### Finding the biaxial strain in the (001) plane that gives BaO (rock salt) the birefringence we want

For BaO (rock salt), we look for the biaxial strain in the (001) plane that brings the birefringence to -0.032, within 0.003. Each run uses PBEsol in VASP 6.6.1. Here the calculations cover -2.4, -1.2, 0, +1.2 and +2.4 % and no other settings.

At -1.2 %, our first calculation gives -0.015. We need a lower value but can't tell the direction from one run, so we check +1.2 %. It gives 0.014.

A straight line through the last two runs hits the target at about -2.6 %. The nearest setting we can use is -2.4 %, and it gives -0.030. That falls inside the tolerance around the target, and we are done after three runs.